The question here is at which biaxial strain in the (11-20) plane the strain normal to the plane of TiVC2 (R-3m) reaches 1.14 %, within 0.10 %. Calculations with PBE in VASP 6.6.1 are used to answer it. Calculations are available only at the following settings: -2, -1, +1 and +2 %.

We begin at +1 % and obtain -0.51 %.

With the result too low, we can rely on a simple physical fact: a crystal that is stretched in a plane usually gets thinner across it. The setting that this suggests next is -2 %, and it gives 1.12 %. Since this agrees with 1.14 % within the tolerance, the search is complete after two runs.